Our target is a strain normal to the plane of −0.4 % for AlGaSbAs (P3m1), within 0.1 %. We vary the biaxial strain in the (0001) plane and calculate each setting with LDA in Quantum ESPRESSO. We restrict the search to -2, -1, +1 and +2 %, since the setup allows runs at these settings only.

Our first run uses −2 % and returns 0.9 %.

The last run leaves the value too high. It is known that a crystal that is stretched in a plane usually gets thinner across it. Accordingly, the next run takes −1 %, giving 0.4 %.

By a linear estimate, the target lies at about +0.6 %. The run at +1 %, the nearest available setting, gives −0.4 %.

This is within the tolerance, so the search ends.